For ScS (rock salt), the biaxial strain in the (110) plane is sought at which the maximum zone-centre phonon frequency without LO shift comes to 312.6 cm⁻¹ (within 0.6 cm⁻¹). Calculations with r2SCAN in GPAW were used for this. The available settings are limited to -1.5, 0, +0.75 and +1.5 %.

Starting at -1.5 %, the result is 345.9 cm⁻¹.
The first run was made at an extreme of the available settings, and its result was too high. Only settings on one side therefore remain, so 0 % was tried next. This gave 315.2 cm⁻¹.
The direction was correct but the step was too short. At +0.75 %, further along, 314.2 cm⁻¹ is obtained.
The linear estimate based on the last two points is about +1.95 %. Since +1.5 % is the nearest setting that can be used, it was run next and yields 312.7 cm⁻¹.
This falls within the tolerance, so the search is complete after four runs.

A summary of all runs, in the order of execution, is given here.

```
strain (%)  max. phonon at Γ, no LO shift (cm⁻¹)
-1.5                                       345.9
0                                          315.2
0.75                                       314.2
1.5                                        312.7
```